Which of 10 oxygen-doped crystals has a change in volume per atom of -0.477 %, within 0.070 %, was determined by calculating the change in volume per atom of the candidates one by one with r2SCAN in VASP.

Below, the distance to the site's neighbours known from earlier calculations is tabulated for each of the candidates.

| candidate | crystal structure | defect | mean distance to neighbours (Å) |
|---|---|---|---|
| MgTiN2 | Pnma | O-doped, cell of 32 atoms | 2.118 |
| MoB2 | P6/mmm | O-doped, cell of 24 atoms | 1.782 |
| AlGa3P2N2 | P3m1 | O-doped, cell of 32 atoms | 2.142 |
| HfTiC2 | R-3m | O-doped, cell of 28 atoms | 2.308 |
| YSc3AlN5 | Cm | O-doped, cell of 30 atoms | 2.323 |
| LiF | wurtzite | O-doped, cell of 36 atoms | 1.942 |
| ScTaN2 | P6_3/mmc | O-doped, cell of 32 atoms | 2.250 |
| Ti8N5 | P-4m2 | O-doped, cell of 26 atoms | 2.124 |
| GeN2 | Pa-3 | O-doped, cell of 24 atoms | 1.954 |
| Al3Ga3PN5 | P3m1 | O-doped, cell of 36 atoms | 2.034 |

For oxygen-doped crystals, earlier results indicate that the change in volume per atom is mostly smaller when the distance to the site's neighbours is larger. This relation was applied in selecting the candidates. The search was started with O-doped Ti8N5, giving -0.117 %. Since the value exceeded the target, O-doped ScTaN2, with a larger distance to the site's neighbours of 2.250 Å, was calculated next, yielding 0.140 %. The result for O-doped ScTaN2 moved away from the target, contrary to the rule of thumb, which indicates that the distance to the site's neighbours is not the only factor. The search was nevertheless continued. A crystal with a larger distance to the site's neighbours was required, since the result was too high. For O-doped YSc3AlN5, with 2.323 Å, the calculation yielded -0.510 %. With this value, the crystal sought was found, and no further candidates were examined.